For Ge2Sn2TeSe3 (Pm), the share of Se replaced by S is varied until the effective hole mass reaches 0.99 mₑ, within 0.04 mₑ. Each value comes from PBEsol in FLEUR MaX-R8.1. Before these calculations, all structures had been relaxed with rev-vdW-DF2. Runs are only possible at the settings 0, 33.3, 66.7 and 100 %.

The search begins at 33.3 %, with a result of 0.27 mₑ. This falls short of the target. A run at 0 % is needed to see which way to go, and it yields 0.26 mₑ. This step increased the distance to the target, so we try 66.7 % instead and get 0.39 mₑ. The change was in the right direction but too small. A run at 100 % yields 0.99 mₑ. That is close enough to the target of 0.99 mₑ, and no further runs are needed.